Worked exercise: searching crystals of space group Pmm2 that contain sulfur for a given band gap

The task is to find, among 9 crystals of space group Pmm2 that contain sulfur, one whose band gap is 0.85 eV to within 0.03 eV. Each candidate is calculated in turn with PBEsol+D3(BJ) in GPAW 26.7.0. Before these calculations, the structures were relaxed with a different method, r2SCAN.

The table below lists the candidates with their mean atomic mass, which is already known.

```
candidate     mean atomic mass (u)
ZnHg3Se2S2                     111
Be3HgSe2S2                      56
Zn3CdTeSe2S                     78
Cd4TeSe2S                       96
Mg2ZnHgTe3S                     91
ZnCdHg2Se2S2                   100
Zn2Cd2TeSe2S                    84
Zn4TeSe2S                       72
ZnCd3Se2S2                      78
```

For crystals of space group Pmm2 that contain sulfur, earlier results suggest that the band gap tends to be smaller when the mean atomic mass is higher. We let this guide the search.

A calculation for ZnHg3Se2S2 comes first and yields 0.00 eV. The result is below the target. The next candidate should have a lower mean atomic mass, so we take Zn3CdTeSe2S (78 u) and obtain 0.75 eV. A straight line through the last two results puts the target at a mean atomic mass of about 74 u. Of the remaining crystals, Zn4TeSe2S comes nearest (72 u), and it gives 0.87 eV. This is the crystal we were looking for, so the search ends after three runs.